This part of the report searches for the strain along [11-20] under uniaxial stress that gives LaYAl2O6 (R32) a density of 5.93 g/cm³, within 0.01 g/cm³, based on calculations with PET-MAD-S 1.6+D3(BJ) in UPET. Only the settings 0, +1.2, +2.4 and +3.6 % were available for the runs.

At 0 %, the first calculation gives 6.03 g/cm³. It is known that stretching a crystal usually lowers its density. As the current value was too high, this pointed towards +1.2 %, and that run returned 5.98 g/cm³. Drawing a straight line through the last two results, the target would be reached at about +2.4 %. The closest setting available is +2.4 %, and it gives 5.93 g/cm³. As this falls within the allowed deviation from 5.93 g/cm³, the search stopped here, having taken three runs in total.